Choosing the strain along [11-20] under uniaxial stress for ZnS (wurtzite) to reach a set volume per atom

Which strain along [11-20] under uniaxial stress gives ZnS (wurtzite) a volume per atom of 19.086 Å³, within 0.010 Å³? To find out, we ran PBEsol calculations in VASP 6.6.1 at several settings. The calculations are restricted to the following settings: -3, -2, -1 and 0 %.

The initial setting is 0 %, and it gives 19.250 Å³.
Because stretching a crystal usually gives it more volume, a result that is too high tells us which side of the range to try next. We therefore choose -2 % and obtain 19.086 Å³.
The search is therefore complete after two runs.